At what strain along [111] under uniaxial stress does the mean nearest-neighbour distance of LaAlO3 (cubic perovskite) come to 2.0581 Å, within 0.0007 Å? Calculations with r2SCAN in GPAW 26.7.0 answer this. Values exist only at -1.6, -0.8, 0, +0.8 and +1.6 %, with no intermediate settings.

Initially, at +0.8 %, the value is 2.0560 Å. The value so far is too low. Since stretching a crystal usually moves its atoms apart, the next run uses +1.6 %, which gives 2.0579 Å. As this lies within the tolerance, no further runs are needed. The search took two runs.